The question addressed here is which share of In replaced by Ga gives In6Te2Se3S (single layer) a mean nearest-neighbour distance of 2.441 Å, to within 0.008 Å. Runs are carried out with PBEsol in the unnamed plane-wave code. Calculations can be run only at the following settings: 0, 16.7, 66.7, 83.3 and 100 %.

At 0 %, the starting point, the result is 2.636 Å. Next is 66.7 %, which gives 2.473 Å. It was chosen because the first run, at an extreme of the range, gave a value above the target, so only one side of the range was left to search. Fitting a straight line to the last two results puts the target at roughly 80 %. The closest setting that can be used is 83.3 %, and it gives 2.463 Å. Continuing in the same direction, since the last step did not go far enough, a run at 100 % gives 2.442 Å. This falls within tolerance, so the search is complete after four runs.